# Searching among crystals that contain titanium for a target formation energy

Here the search runs over 10 crystals that contain titanium, seeking a formation energy of −1.5757 eV/atom within 0.1000 eV/atom. We compute one candidate at a time, with RPBE in VASP 6.6.1.

From earlier calculations, the candidates have these values of volume per atom:

```
candidate                  volume per atom (Å³)
ZrHfTiN3 (P3m1)                            11.4
TiVSi2 (Cmmm)                              14.1
TiNi4Si3 (R3)                              12.4
SrCaTi2O6 (Fm-3m)                          12.3
TiAlW (P-6m2)                              16.3
Ti2PN (R-3m)                               12.6
TiMoGe (R3m)                               17.1
BaTiO3 (cubic perovskite)                  13.4
Ti2NbAl5 (P4/mmm)                          16.5
Ti2NbW3N6 (P3m1)                           10.3
```

In earlier results for crystals that contain titanium, candidates with a larger volume per atom have mostly had a higher formation energy, which points the search in a useful direction.

We calculate TiNi4Si3 first and obtain −0.4320 eV/atom. The value exceeds the target, so we turn to a crystal with a smaller volume per atom. For ZrHfTiN3, at 11.4 Å³, the result is −1.5369 eV/atom. The search is therefore over: this crystal meets the requirement.